**Which of the crystals that contain yttrium has the wanted formation energy**

Here are 14 crystals that contain yttrium. We want one whose formation energy comes to -0.82 eV/atom, within 0.02 eV/atom. Candidates are calculated one after another with r2SCAN+D3(BJ) in VASP 6.6.1. Earlier calculations already give the mean nearest-neighbour distance of each candidate. The table below lists them.

```
candidate          mean nearest-neighbour distance (Å)
YTaSe3S3 (Pm)                                   2.4319
YTaSe4 (P-6m2)                                  2.7244
YTaSe6 (Pm)                                     2.5774
Y2Bi2PCl (P3m1)                                 2.9222
YTaP2Cl2 (P-6m2)                                2.6744
YCI (C2/m)                                      2.2495
Y2Bi2SbCl (P3m1)                                3.0263
YTaSe2S4 (Pm)                                   2.3756
YCl (R-3m)                                      2.7613
Y2Bi2AsCl (P3m1)                                2.9599
YTaSe5S (Pm)                                    2.4950
YTaS6 (Pm)                                      2.3209
YNbTe2Se2 (P-6m2)                               2.8179
Y2Bi2NCl (P3m1)                                 2.8245
```

For crystals that contain yttrium, the mean nearest-neighbour distance and the formation energy tend to rise together. Earlier results show that a larger mean nearest-neighbour distance mostly means a higher formation energy. The search follows that hint.

Starting with YTaSe4, we get -1.02 eV/atom. This is below the target. A candidate with a larger mean nearest-neighbour distance should help, and Y2Bi2PCl has one, at 2.9222 Å. Its result is -0.86 eV/atom. A linear estimate from the last two results points to a mean nearest-neighbour distance near 2.9717 Å. The closest remaining candidate is Y2Bi2AsCl, with 2.9599 Å. Its result is -0.83 eV/atom. This crystal matches -0.82 eV/atom closely enough. The search is over.